For FePd3 (Cu3Au type), the biaxial strain in the (001) plane is sought at which the density equals 10.81 g/cm³ within 0.01 g/cm³. All runs use MEAM in LAMMPS 22 Jul 2025. Calculations are available only at the following settings: -2.4, -1.2, 0, +1.2 and +2.4 %.

Starting at 0 % yields 10.94 g/cm³. So far the result is too high, and stretching a crystal usually lowers its density. The search therefore moves to +1.2 %, which gives 10.87 g/cm³.

On a straight line through the previous two results the target falls at about +2.2 %. Running at +2.4 %, the nearest setting, gives 10.81 g/cm³. The search is complete after three runs, since the result lies within the tolerance.